Which of 11 crystals that contain aluminium has a mean nearest-neighbour distance of 1.85 Å within 0.03 Å? Candidates are calculated one at a time with PBEsol in the unnamed plane-wave code. The candidates and their known mean atomic mass values are as follows.

\begin{tabular}{lr}
\hline
candidate & mean atomic mass (u) \\
\hline
YAlO3 (I4/mcm) & 32.78 \\
Al10GaInAs12 (Amm2) & 56.39 \\
TaAlO4 (P-4m2) & 45.32 \\
Al2CoAg (P4/mmm) & 55.19 \\
ZnAl (Fd-3m) & 46.18 \\
TaAl6W (P4/mmm) & 65.84 \\
AlGaS3 (R3c) & 38.58 \\
Al3Mo2 (I4/mmm) & 54.57 \\
AlPd8 (I4/mmm) & 97.59 \\
AlGaO3 (R-3c) & 28.94 \\
AlGa4InAs3P3 (P1) & 61.53 \\
\hline
\end{tabular}

The choice of candidate follows a trend seen in earlier results for crystals that contain aluminium. There, a higher mean atomic mass mostly comes with a larger mean nearest-neighbour distance. Starting with TaAl6W, the calculated mean nearest-neighbour distance is 2.70 Å. The result is above the target, so the next candidate has a lower mean atomic mass: AlGaO3, at 28.94 u. It gives 1.84 Å. This crystal is the one sought. The search is complete.